**Tuning the transverse strain of ZrTiGe2 (Amm2) by strain along [100] under uniaxial stress**

At which strain along [100] under uniaxial stress does the transverse strain of ZrTiGe2 (Amm2) reach -0.337 %, within 0.060 %? Calculations with PET-OMat-S in UPET answer this. Calculations can be run at -1.5, -0.75, +0.75 and +1.5 % only.

The first run, at -0.75 %, gives 0.306 %. The value so far is too high. Since a crystal that is stretched in one direction usually shrinks across it, the next run uses +0.75 %, which gives -0.323 %. That is close enough to the target, so the search stops here.